### Searching over the biaxial strain in the (100) plane for a target strain normal to the plane in Mg2GeSnO6 (Cm)

At what biaxial strain in the (100) plane does the strain normal to the plane of Mg2GeSnO6 (Cm) reach −0.735 %, to within 0.200 %? We answer this with calculations using rigid-ion Morse in LAMMPS. Calculations can only be run at the following settings: -1.6, -0.8, +0.8 and +1.6 %.

The first run, at −1.6 %, gives 1.615 %.

The current value is too high, and a crystal that is stretched in a plane usually gets thinner across it. This points towards +0.8 %, where the result is −0.784 %. That is within the tolerance, so the search finishes after two runs.